Among 9 crystals that contain phosphorus, we look for one with a minimum direct gap of 1.353 eV ± 0.060 eV. Candidates are calculated one by one with r2SCAN in VASP.

Each candidate's volume per atom, as found in earlier calculations, is given in the table.

```
candidate  structure  volume per atom (Å³)
AlGa5P6           Cm                20.306
NaCdP         P6_3mc                25.341
K4ZnAsP          R3m                35.275
Ga3As2P        I-4m2                21.876
Ga4Sb3P        P-4m2                26.554
In7As5P2         R3m                27.690
Al3InP4        I-42m                21.631
AlTlAsP          R3m                25.079
Na2Mg2SbP       P4mm                24.204
```

For crystals that contain phosphorus, a larger volume per atom has mostly gone with a smaller minimum direct gap in earlier results, and the choice follows this.

For In7As5P2, the first candidate, the minimum direct gap is 0.285 eV.

The value falls short of the target, so the choice moves to a smaller volume per atom. AlGa5P6 (20.306 Å³) gives 1.800 eV.

Linear estimate from the last two results: volume per atom about 22.485 Å³. The nearest remaining candidate, Ga3As2P at 21.876 Å³, gives 1.357 eV.

That is the crystal we were looking for, found after three runs.